Finding the pressure at which SiC (P6_3mc) reaches a target lattice parameter a

For SiC (P6_3mc), the pressure is varied until the lattice parameter a comes to 3.0647 Å, within 0.0010 Å. The calculations use Vashishta in LAMMPS. Calculations are limited to 0, 2, 4 and 6 GPa.

At 6 GPa, the result is 3.0496 Å. The search moves to 2 GPa, because the value is too low and pressure usually shortens the lattice parameters. At 2 GPa the result is 3.0654 Å. That meets the target of 3.0647 Å. Search complete. Between the runs, an interpolation puts exactly 3.0647 Å at about 2.18 GPa.